Which of the crystals of space group Imm2 that contain sulfur has the bulk modulus we want?

Which of these 8 crystals of space group Imm2 that contain sulfur has a bulk modulus of 65 GPa, within 1 GPa? We calculate the bulk modulus for one candidate at a time, using PET-OMAD-S in UPET. Each candidate's mean nearest-neighbour distance is known from earlier calculations, as shown in this table:

```
candidate      mean nearest-neighbour distance (Å)
LiIn2BiSeS                                  2.5742
Sn2Pb6Se7S                                  2.9503
Zn7Se6S                                     2.4054
Cd3TeSeS                                    2.6208
Hg3TeSeS                                    2.6401
Mg4Cd4TeSe3S4                               2.5187
Zn3TeSeS                                    2.4308
MgCd4Se4S                                   2.5818
```

Earlier results for crystals of space group Imm2 that contain sulfur show that those with a larger mean nearest-neighbour distance mostly have a lower bulk modulus. We use this to guide our choice.

We start with Zn3TeSeS. Its bulk modulus comes out as 60 GPa.

Too low. So we look for a smaller mean nearest-neighbour distance and choose Zn7Se6S, at 2.4054 Å. Its result is 64 GPa.

This crystal meets the target of 65 GPa, so no more candidates need to be checked. In total the search took two runs.